For CuPb2H4Cl2O4 (P4mm), the biaxial strain in the (001) plane is sought at which the strain normal to the plane equals -0.6 % within 0.2 %. All runs use PBEsol in VASP. The data cover the settings -2, -1, +1 and +2 % and no others.

At +2 %, the starting point, the result is -1.5 %. It is known that a crystal that is stretched in a plane usually gets thinner across it. With the current value too low, the next run uses +1 % and yields -0.7 %. The search is complete after two runs, since the result lies within the tolerance.